**Finding the biaxial strain in the (0001) plane that gives WTeS (R3m) a wanted volume per atom**

The question here concerns WTeS (R3m): what biaxial strain in the (0001) plane brings its volume per atom to 20.615 Å³, give or take 0.020 Å³? Calculations with PBE+D3(BJ), carried out in GPAW, provide the answer. A run is possible at each of -0.5, 0, +0.5 and +1 %, and these are the only settings we can use.

A first calculation at 0 % returns 20.463 Å³. The result up to this point is too low. It is known that stretching a crystal usually gives it more volume, so the setting has to be shifted accordingly, and with +0.5 % the calculation gives 20.609 Å³. The result is close enough to the target value of 20.615 Å³ to fall within the tolerance, and the search is complete after two runs.